The question was which of 9 crystals of space group R3m has a minimum optical phonon frequency of 18.09 cm⁻¹, to within 4.00 cm⁻¹. I calculated the minimum optical phonon frequency for one candidate at a time with PET-MAD-S 1.6+D3(BJ) in UPET.

For guidance, the table below gives the known mean atomic mass of each candidate.

```
candidate   mean atomic mass (u)
Bi2TeSeS                     131
GaIn4N5                       60
Sn2AsP                        86
InBi3Se3S3                   107
ScAl2InN4                     34
MoS2                          53
GaSe                          74
GaTe                          99
GaS                           51
```

I chose candidates with one trend in mind: in earlier results for crystals of space group R3m, those with a higher mean atomic mass tend to have a lower minimum optical phonon frequency.

1. First up was GaTe, at 48.44 cm⁻¹.
2. That is too high, so the next candidate had a higher mean atomic mass: InBi3Se3S3, at 107 u. It gave 18.65 cm⁻¹.

This crystal fits the target, so no further candidates needed checking.